The aim here is to identify, among 13 crystals of space group R3m, a crystal whose minimum optical phonon frequency equals 87.88 cm⁻¹ within 7.00 cm⁻¹. Candidates are calculated one after another with PBE+D3(BJ) in GPAW 26.7.0. The table below gives the mean atomic mass of every candidate, which is known in advance.

| candidate | mean atomic mass (u) |
|---|---|
| Al2PN | 24.7 |
| BiAsTe2Se | 123.6 |
| SbAsTe2S | 96.8 |
| VSbC2 | 49.2 |
| GaTe | 98.7 |
| BiSbTe2Se | 133.0 |
| GaS | 50.9 |
| MoSeS | 69.0 |
| WS2 | 82.7 |
| GaSe | 74.3 |
| MoSe2 | 84.6 |
| ZnCdAsBr | 83.2 |
| Zn2AsI | 83.1 |

In earlier results for crystals of space group R3m, the mean atomic mass and the minimum optical phonon frequency mostly move in opposite directions, those with a higher mean atomic mass having a lower minimum optical phonon frequency. This serves as a guide to the choice. The first calculation, for GaS, gives a minimum optical phonon frequency of 69.57 cm⁻¹. The result lies below the target. A candidate with a lower mean atomic mass is therefore selected, namely VSbC2, at 49.2 u, and its calculation yields 92.11 cm⁻¹. This identifies the crystal sought, and the search concludes after two runs.